At which strain along [110] under uniaxial stress does the uniaxial stress of GaN (zinc blende) reach -2.10 GPa, within 0.50 GPa? PET-OMat-S+D3(BJ) calculations in UPET are used to find out. The accessible settings are limited to -1.6, -0.8, +0.8 and +1.6 %.

The first run, at +1.6 %, gives 4.48 GPa. The search moves to -0.8 %, because the value is too high and more stretching needs more tensile stress. The result there is -2.20 GPa. With the result this close to -2.10 GPa, within the tolerance, no further runs are needed. The search took two runs. Interpolation between the runs puts the exact value of -2.10 GPa at about -0.764 %.